A search was made for the biaxial strain in the (001) plane that brought the volume per atom of SnS (Pnma) to 25.776 Å³, within 0.050 Å³, using calculations with HISS in the unnamed code. The calculations were restricted to -3, -1.5, 0, +1.5 and +3 %, and no other settings were available.

The initial setting was 0 %, for which 25.255 Å³ was obtained. The current value was too low, and because stretching a crystal usually gives it more volume, the search turned to the side this implied. At +1.5 % the result was 25.515 Å³. Drawing a straight line through the two most recent results gave an estimate of about +3.0 %. At +3 %, the nearest setting available, the value was 25.806 Å³. As this was within the tolerance, the search stopped at that point.